Here are 10 crystals that contain carbon. We want one whose Young's modulus comes to 433.91 GPa, within 10.00 GPa. Candidates are calculated one after another with PBE in GPAW 26.7.0. The following table shows the formation energy of each candidate. These values come from earlier calculations.

| candidate | formation energy (eV/atom) |
|---|---|
| TaSiC2 (P-4m2) | 0.195 |
| Ta3NbC4 (P4/mmm) | −0.653 |
| NbVC2 (P4/mmm) | −0.487 |
| Si7C (P-43m) | 0.177 |
| HfTaC2 (P4/mmm) | −0.835 |
| SiC (wurtzite) | −0.241 |
| TaMoC2 (P4/mmm) | −0.274 |
| TiC (rock salt) | −0.881 |
| Si5SnC6 (P31m) | −0.045 |
| Ge3C (P6_3mc) | 0.562 |

Earlier results for crystals that contain carbon show a pattern. Those with a higher formation energy mostly have a lower Young's modulus. That helps steer the search.

We start with Ta3NbC4. The calculation gives 559.19 GPa. This is above the target. A candidate with a higher formation energy should help, and TaMoC2 has one, at −0.274 eV/atom. Its result is 475.44 GPa. By a linear estimate, the target sits at a formation energy of about −0.086 eV/atom. The best match left is Si5SnC6, whose formation energy is −0.045 eV/atom. The calculation gives 376.97 GPa. Following a straight line through the last two points leads to a formation energy of about −0.177 eV/atom. Among the remaining crystals, SiC is closest, at −0.241 eV/atom. It yields 427.47 GPa. The result falls within the tolerance. This is the crystal the search set out to find.